To find the pressure that brings the band gap of ScAlGa2N4 (P3m1) to 2.64 eV (within 0.03 eV), a series of PBE calculations was run in FLEUR MaX-R8.1. Runs are available only at 0, 4, 8 and 16 GPa.

At 0 GPa, the starting point, the result is 2.36 eV. Too low at the extreme setting means every candidate left lies on one side of it. The next run uses 4 GPa and returns 2.51 eV. On a linear estimate the target lies at about 7.5 GPa. Running at the nearest available setting, 8 GPa, yields 2.65 eV. The result meets the target (2.64 eV) within tolerance. Search complete.